For MnFeNi6 (P4/mmm), we look for the pressure that gives a volume per atom of 10.88 Å³ within 0.03 Å³. Each run is a calculation with SevenNet-0 in SevenNet 0.13.0. The setup permits calculations at 0, 2.5, 5 and 10 GPa, and no other values can be chosen.

We begin at 0 GPa and obtain 11.16 Å³. The value obtained so far is too high. Since pressure lowers the volume per atom, the next run uses 2.5 GPa, which gives 11.01 Å³.

According to a straight line through the last two points, the target lies at roughly 4.7 GPa. At 5 GPa, the nearest available setting, the value is 10.86 Å³. Since this is within the tolerance, the search is complete.